Adjusting the biaxial strain in the (001) plane to set the basal-plane Drude plasma energy of V (bcc)

We look for the biaxial strain in the (001) plane that brings the basal-plane Drude plasma energy of V (bcc) to 8.12 eV, with a tolerance of 0.01 eV. The calculations use PBE as implemented in VASP 6.6.1. Runs are only possible at the following settings: -1, -0.5, +0.5 and +1 %.

The first run, at +1 %, gives 7.92 eV. Next came +0.5 %, which gave 8.00 eV. It was chosen because the first run, made at the outermost setting, had produced a value that was too low, leaving only the settings on one side. A linear estimate from the last two results puts the target near -0.25 %. We therefore run at -0.5 %, the closest available setting, and obtain 8.12 eV. With the result inside the tolerance around the target of 8.12 eV, the search is complete.

Here are all of the runs from this part, in the order in which they were made.

| strain (%) | basal-plane Drude plasma energy (eV) |
|---|---|
| 1 | 7.92 |
| 0.5 | 8.00 |
| -0.5 | 8.12 |